# Matching of a target shear modulus within a set of crystals that contain lithium

A shear modulus of 58.47 GPa, within 2.00 GPa, is sought among 13 crystals that contain lithium. For this purpose, the candidates are calculated individually with SIESTA 5.4.2 at the PBEsol level.

The following table lists the volume per atom of the candidates as determined in earlier calculations.

| candidate | structure | volume per atom (Å³) |
|---|---|---|
| Li2MgBi | P4/mmm | 21.0 |
| LiCuPt | Imma | 14.6 |
| NaLi4Ag3S4 | P-43m | 17.8 |
| LiScSn | half-Heusler | 20.5 |
| Li4BrCl3 | R-3m | 17.4 |
| LiYTeSe | P3m1 | 25.1 |
| SrLi2GeS4 | I-42m | 20.5 |
| Li2InPb | Heusler | 20.2 |
| LiInSe2 | I-42d | 26.2 |
| Li4IN | R-3m | 15.6 |
| CaLiMg2 | P4/mmm | 25.2 |
| Li2TaSbO6 | R3 | 10.6 |
| NaLiH2 | P4/mmm | 11.1 |

For crystals that contain lithium, a larger volume per atom has been found in earlier results to go mostly with a lower shear modulus, and the selection was guided accordingly. The calculation for LiInSe2, chosen as the first candidate, gives 12.54 GPa. As the value falls short of the target, a candidate with a smaller volume per atom is chosen, namely Li4BrCl3 (17.4 Å³), which yields 23.85 GPa. This result is too low, so a crystal with a smaller volume per atom is taken next: Li2TaSbO6, with a volume per atom of 10.6 Å³. It gives 99.60 GPa. From a linear estimate, a volume per atom of about 14.3 Å³ is expected to give the target. The calculation is therefore performed for LiCuPt (14.6 Å³), the closest remaining candidate, giving 58.54 GPa. This is within the tolerance of the target, 58.47 GPa, and this crystal is therefore identified as the one sought. The search ended after four runs.